At which biaxial strain in the (100) plane does the density of Ni8Si7Ge (Pm) equal 6.463 g/cm³, within 0.010 g/cm³? Calculations with PBEsol in VASP 6.6.1 settle it. Settings are fixed in advance. They are -2, -1, 0, +1 and +2 %, and runs are possible at these only.

First run: at 0 %, the value is 6.399 g/cm³.
So far the result is too low. Since stretching a crystal usually lowers its density, the search moves to -1 %. That run gives 6.464 g/cm³.
This lies within the tolerance. The search took two runs.